**Search for the biaxial strain in the (001) plane that gives Al3AsP2 (Imm2) the wanted volume per atom**

Here the question is at what biaxial strain in the (001) plane the volume per atom of Al3AsP2 (Imm2) comes to 21.875 Å³ within 0.040 Å³, and it is answered by PBE calculations run in GPAW 26.7.0. At 0, +0.8, +1.6 and +2.4 %, and at no other setting, runs could be performed.

The first run, at 0 %, gives 21.765 Å³. The value obtained so far is too low. Since stretching a crystal usually gives it more volume, the next run uses +1.6 %, which gives 22.113 Å³. Joining the last two runs by a straight line gives an estimate of about +0.51 %, and the closest setting that can be used, +0.8 %, gives 21.942 Å³. The settings 0 % and +0.8 % are neighbours among those available, and the target of 21.875 Å³ lies between their results. Neither result is within the tolerance, however. The closer of the two is +0.8 %, with 21.942 Å³, and a straight line between the two results reaches 21.875 Å³ at about +0.50 %.